For ZnAu (CsCl type), we look for the pressure that gives a Fermi velocity of 14.61 ×10⁵ m/s, accepting a deviation of 0.01 ×10⁵ m/s. The runs are done with FLEUR MaX-R8.1 at the LDA level. Before these calculations, all structures were relaxed with PBEsol. The runs can only be carried out at the following settings: 0, 5, 10 and 15 GPa.

Run 1 is made at 0 GPa. Result: 14.56 ×10⁵ m/s.

We started at the edge of the range of settings, and the value obtained there falls short of the target. This leaves only one side open. The second step therefore takes 10 GPa, and the calculation returns 14.66 ×10⁵ m/s.

A straight line through the two latest points gives about 5.0 GPa. We run the nearest available setting, 5 GPa, and get 14.61 ×10⁵ m/s.

The result is within the tolerance, which completes the search. In total we made three runs.